This search looks among 9 crystals that contain niobium for one whose product of resistivity and mean free path equals 11.1 ×10⁻¹⁶ Ω m², within 1.0 ×10⁻¹⁶ Ω m². Candidates are calculated one after the other with PBEsol in Quantum ESPRESSO. Before the search begins, the Fermi velocity of each candidate is taken from earlier calculations and listed in the table that follows.

| candidate | mean Fermi velocity (×10⁵ m/s) |
|---|---|
| NbMo (CsCl type) | 8.705 |
| NbAl3 (I4/mmm) | 2.938 |
| NbSi2 (I4/mmm) | 6.681 |
| NbWCN (P3m1) | 3.928 |
| NbB2 (P6/mmm) | 8.304 |
| NbNi2Rh (P4/mmm) | 2.377 |
| TiNbMo (I4mm) | 3.258 |
| TiNb2Al (P4/mmm) | 2.682 |
| NbWMo (I4mm) | 8.067 |

Among crystals that contain niobium, a higher Fermi velocity has mostly gone with a smaller product of resistivity and mean free path in earlier results. This trend guides the choice of candidates.

1. The first calculation is for NbMo. Its product of resistivity and mean free path comes out as 6.2 ×10⁻¹⁶ Ω m².
2. To bring the value up, the next candidate should have a lower Fermi velocity. The choice is NbWMo, at 8.067 ×10⁵ m/s, which gives 8.7 ×10⁻¹⁶ Ω m².
3. Because the value is too low, the search turns to NbSi2, which has a lower Fermi velocity (6.681 ×10⁵ m/s). The calculation gives 12.9 ×10⁻¹⁶ Ω m².

The search ends here without a match. Judging by the results so far and the rule that guided the search, the wanted crystal should have a Fermi velocity between 6.681 ×10⁵ m/s and 8.067 ×10⁵ m/s, yet none of the untried candidates falls in that range. The closest result came from NbSi2, at 12.9 ×10⁻¹⁶ Ω m².